Target mean nearest-neighbour distance for Ga3AlN4 (Pmc2_1): search over share of Ga replaced by In

The aim is to find the share of Ga replaced by In at which the mean nearest-neighbour distance of Ga3AlN4 (Pmc2_1) reaches 1.93 Å, within 0.01 Å. This is determined by calculations with MACE-MPA-0 in MACE. Calculations are available only at the following settings: 0, 50, 83.3 and 100 %.

A first calculation at 100 % gives 2.05 Å. The first run used the extreme setting at one end of the available range, and its value was already too high. Only settings on one side of it could therefore bring the value down, and the next run used 83.3 %, which gave 2.00 Å. Linear estimation from the last two runs places the target near 60 %. The closest available setting, 50 %, gives 1.97 Å. A linear estimate based on the last two runs points to about 6 %, and the nearest available setting, 0 %, yields 1.93 Å. The result agrees with the target of 1.93 Å within the tolerance, so no further runs were made.